### Searching crystals that contain sulfur for a target transverse speed of sound

We are looking for a crystal among 11 crystals that contain sulfur whose transverse speed of sound is 1.33 km/s, give or take 0.09 km/s. Each candidate is calculated separately with r2SCAN in the unnamed plane-wave code.

From earlier calculations we already know the volume per atom of every candidate. The values are collected here:

| candidate | volume per atom (Å³) |
|---|---|
| Hg5Se2S3 (I-4m2) | 27.41 |
| CdHg3SeS3 (Amm2) | 26.72 |
| GeSnSeS3 (C2/m) | 22.55 |
| FeRuS4 (P2/m) | 14.49 |
| Li2In2SeS3 (C2) | 23.66 |
| SrCaS2 (P4/mmm) | 25.46 |
| Hf2SN2 (P6_3/mmc) | 14.20 |
| ZnHg2TeS2 (Imm2) | 26.60 |
| K2NaSbS4 (I-42m) | 26.87 |
| CdHgTeS (P-4m2) | 30.29 |
| Pb3Te2S (P-3m1) | 31.90 |

Among crystals that contain sulfur, a larger volume per atom mostly goes with a lower transverse speed of sound, according to earlier results. That helps us decide which candidate to try.

First we calculate GeSnSeS3 and get 2.63 km/s. Too high. We pick CdHgTeS, whose volume per atom is larger at 30.29 Å³, and obtain 1.36 km/s. With this result, the crystal we were after has been found.